# Selecting a crystal from crystals that contain tantalum by its density of states near the Fermi level

This search looks among 12 crystals that contain tantalum for one whose density of states near the Fermi level equals 1.083 states/eV per atom, within 0.030 states/eV per atom. Candidates are calculated one after the other with PW91 in SIESTA. The search is guided by the mean atomic mass, which is known for each candidate and listed here.

```json
[
  {"candidate": "TaInO2", "structure": "P-6m2", "mean atomic mass (u)": 81.9},
  {"candidate": "Ta2SiGe", "structure": "Pmmm", "mean atomic mass (u)": 115.7},
  {"candidate": "TaAg3", "structure": "Cu3Au type", "mean atomic mass (u)": 126.1},
  {"candidate": "TaInS2", "structure": "P-6m2", "mean atomic mass (u)": 90.0},
  {"candidate": "ScTaIn2As2", "structure": "F222", "mean atomic mass (u)": 100.9},
  {"candidate": "TaAl3", "structure": "I4/mmm", "mean atomic mass (u)": 65.5},
  {"candidate": "TaSi", "structure": "Cmmm", "mean atomic mass (u)": 104.5},
  {"candidate": "Ta3Si", "structure": "Pm-3n", "mean atomic mass (u)": 142.7},
  {"candidate": "TaCrN2", "structure": "Imm2", "mean atomic mass (u)": 65.2},
  {"candidate": "HfTaC2", "structure": "R-3m", "mean atomic mass (u)": 95.9},
  {"candidate": "Ta2F", "structure": "Fmmm", "mean atomic mass (u)": 127.0},
  {"candidate": "TaAlWC", "structure": "R3m", "mean atomic mass (u)": 100.9}
]
```

In earlier results for crystals that contain tantalum, the density of states near the Fermi level mostly rises with the mean atomic mass, so that a higher mean atomic mass goes with a higher density of states near the Fermi level. The candidates are chosen accordingly.

The first crystal to be calculated is Ta2SiGe, and the result is 0.441 states/eV per atom. Since the value is too low, a candidate with a higher mean atomic mass is chosen next. This is Ta3Si, whose mean atomic mass is 142.7 u, and its result is 1.094 states/eV per atom. That meets the target of 1.083 states/eV per atom within the tolerance, and the search stops after two runs.